Dependence of the volume per atom of Al6Sb2As3P (P3m1) on the pressure and choice of a working point

For Al6Sb2As3P (P3m1), the pressure is to be found at which the volume per atom comes to 23.12 Å³ ± 0.10 Å³. Each setting is calculated with PBE in VASP. Within this protocol, a run can be made at each of 0, 2, 4 and 6 GPa, and at no setting outside this list.

Starting at 4 GPa, the result is 23.75 Å³.

The value so far is too high. Since pressure lowers the volume per atom, the next run moves to 6 GPa, which gives 23.18 Å³. The result lies close enough to the target of 23.12 Å³, and the search stops after two runs.